**Biaxial strain in the (001) plane required for a chosen mean nearest-neighbour distance in Hg6Te3SeS2 (Cm)**

Target: a mean nearest-neighbour distance of 2.6123 Å for Hg6Te3SeS2 (Cm), to within 0.0020 Å, by varying the biaxial strain in the (001) plane. Calculations were done with LDA in VASP. Only -2, -1, 0, +1 and +2 % can be used as settings for the runs.

The run at 0 % comes out at 2.6162 Å. Stretching a crystal usually moves its atoms apart, as is well established. With the value too high, the search moves to −2 % and obtains 2.5997 Å. Between −2 % and 0 % the target must be crossed, so −1 % comes next. It gives 2.6085 Å. No setting meets the tolerance. The target of 2.6123 Å lies between the results for the neighbouring settings −1 % and 0 %, but neither is close enough. The closer is −1 %, at 2.6085 Å. A straight line between the two results reaches the target at about −0.5 %.